We look for the biaxial strain in the (001) plane that gives Mg2SiSnN4 (C2) a minimum direct gap of 2.05 eV, within 0.02 eV. Each run is a PBE calculation in VASP 6.6.1. Runs were possible at a fixed set of settings only. These were 0, +1.2, +2.4 and +3.6 %.

The first run is at 0 %. It gives 2.17 eV. With +2.4 %, the value is 1.91 eV. This setting comes next because the first run, at one end of the range, gave a value that was too high. Only one side was left to try. A straight line through the last two runs hits the target at about +1.1 %. The nearest available setting is +1.2 %. It gives 2.05 eV. This is close enough to the target of 2.05 eV. The search stops after three runs.